The pressure at which the lattice parameter a of TiAlBi2O6 (I4/m) reaches 5.355 Å, within 0.006 Å, is determined from calculations with PET-OMAD-S in UPET. Runs can be carried out at 0, 3, 6 and 12 GPa and at no other settings.

The initial run is performed at 0 GPa and gives 5.387 Å.

Because pressure usually shortens the lattice parameters, and the current value is too high, the search was moved to 3 GPa. There, 5.355 Å was obtained.

The target value, 5.355 Å, is thus reached within the tolerance, and the search was stopped.